Finding the pressure that gives NaYS2 (R-3m) a set lattice parameter c

The task: find the pressure that gives NaYS2 (R-3m) a lattice parameter c of 19.658 Å, within 0.020 Å. We calculate with SCAN in VASP 6.6.1. The runs exist for 0, 0.5, 1 and 2 GPa, and for no other settings.

The search starts at 1 GPa, with a result of 19.567 Å. Physics points the way here: pressure usually shortens the lattice parameters. With the value too low, we pick 0 GPa. The result is 19.723 Å. Fit a straight line to the last two points. It predicts the target at about 0.42 GPa. At 0.5 GPa, the nearest setting, we obtain 19.659 Å. That is close enough to 19.658 Å, and we stop here after three runs.

Each run from the steps above has one row in the table. The rows follow the order of the runs.

| pressure (GPa) | c (Å) |
|---|---|
| 1 | 19.567 |
| 0 | 19.723 |
| 0.5 | 19.659 |